Finding a match for a specified volume per atom among crystals of space group Imm2 that contain selenium

The goal was to identify which of 9 crystals of space group Imm2 that contain selenium has a volume per atom of 22.294 Å³ to within 0.300 Å³. For this purpose, the volume per atom was calculated with SevenNet-l3i5 in SevenNet, one candidate after another. For all candidates, the mean atomic mass is available in advance and is summarized below.

| candidate | mean atomic mass (u) |
|---|---|
| Hg3TeSe2 | 147.9 |
| Cd5TeSe2S2 | 91.2 |
| Cd3TeSe2 | 103.8 |
| MgCd2Se3 | 81.0 |
| Zn3TeSe2 | 80.3 |
| Cd3TeSeS | 96.0 |
| Sc2GeTe3Se | 89.2 |
| GeBi2Te2Se2 | 129.1 |
| Cu2GeSe3 | 72.8 |

For crystals of space group Imm2 that contain selenium, a higher mean atomic mass has mostly been found alongside a larger volume per atom in earlier results, which informed the order in which candidates were examined.

We began with Zn3TeSe2, for which the calculation yields 25.503 Å³. This is above the target, so we turned to a crystal with a lower mean atomic mass, namely Cu2GeSe3 (72.8 u), which gives 22.273 Å³. With agreement within the tolerance, this crystal is the one sought, found after two runs.